### Determination of the pressure at which ZrPtS4 (P2/c) attains a target mean nearest-neighbour distance

It was to be determined at which pressure the mean nearest-neighbour distance of ZrPtS4 (P2/c) comes to 2.437 Å within 0.001 Å. Calculations were performed with the unnamed code at the PBE+D3(BJ) level. Calculations can be performed only at the following settings: 0, 1, 2 and 4 GPa.

The starting point was 0 GPa, for which 2.440 Å was found.

So far the result is too high. It is known that pressure usually brings the atoms closer together. Accordingly, 1 GPa is chosen as the next setting, and 2.437 Å is obtained. This lies within the tolerance, and the search is ended.